**Screening crystals of space group P-6m2 that contain palladium by Fermi velocity**

We want to find, among 8 crystals of space group P-6m2 that contain palladium, one with a Fermi velocity of 3.1 ×10⁵ m/s give or take 0.2 ×10⁵ m/s. Each candidate is calculated in turn using GPAW with PBEsol. The following table gives the mean atomic mass of each candidate, known before the search starts.

\begin{tabular}{lr}
\hline
candidate & mean atomic mass (u) \\
\hline
Co3Pd & 71 \\
CuPd2Sb & 100 \\
CuPd2Sn & 99 \\
Fe2CoPd & 69 \\
InCuPd2 & 98 \\
CuPd2Bi & 121 \\
Ag3Pd & 108 \\
Au3Pd & 174 \\
\hline
\end{tabular}

The search draws on a trend seen in earlier results for crystals of space group P-6m2 that contain palladium: a higher mean atomic mass mostly comes with a higher Fermi velocity.

1. For InCuPd2, the first candidate, we get 5.2 ×10⁵ m/s.
2. Above target. Going to a lower mean atomic mass, we calculate Fe2CoPd (69 u) and get 2.4 ×10⁵ m/s.
3. From the last two results, a linear estimate gives a mean atomic mass of about 76 u. Co3Pd, at 71 u, is the closest remaining candidate, and the calculation gives 3.0 ×10⁵ m/s.

This is the crystal we were looking for, and the search ends here.